The formation energy of HfSnS4 (P2/m) as a function of share of S replaced by Te

At which share of S replaced by Te does the formation energy of HfSnS4 (P2/m) reach −0.739 eV/atom, within 0.030 eV/atom? This is answered by calculations with PBE+D3(BJ) in VASP 6.6.1. The admissible settings are 0, 25, 50, 75 and 100 %, and no values between them are computed.

Starting at 75 %, the calculation gives −0.608 eV/atom.

With the value above the target and no trend yet known, the next run is at 50 %. It yields −0.758 eV/atom.

Since this value is within the tolerance, no further run is needed. In total, the search took two runs.